**Searching crystals that contain gallium for a wanted elastic constant C33**

Out of 14 crystals that contain gallium, which one has an elastic constant C33 of 79.61 GPa (within 10.00 GPa)? To find out, we calculated the elastic constant C33 for the candidates one after the other, using MACE-MPA-0 in MACE.

Here are the volumes per atom of all the candidates, as found in earlier calculations.

```
candidate,volume per atom (Å³)
AlGaO3 (R32),9.3
Al5Ga2BN8 (P3m1),10.4
Ga2SbP (P-4m2),25.0
Sc2AlGaO6 (P-6m2),11.0
AlGa4As4P (I-4m2),23.0
Zr4GaIn (P-6m2),21.2
VGaP (P-62m),14.2
GaInSb2 (P3m1),32.9
AlGaCO (R3m),12.3
Ga2Fe3Co3Ni2 (P4mm),11.9
HfGa2Co2 (I4/mmm),14.7
GaCuPtAs (P3m1),17.0
GaBAsP (R3m),17.2
AlGaRu2 (P4/mmm),13.8
```

For crystals that contain gallium, a larger volume per atom usually goes along with a lower elastic constant C33, based on earlier results. This helped us choose the next candidate.

First we calculated Zr4GaIn: 205.47 GPa. The result is too high. GaInSb2, with a volume per atom of 32.9 Å³, is a candidate with a larger volume per atom, and it gives 86.07 GPa. That is close enough, so this is the one.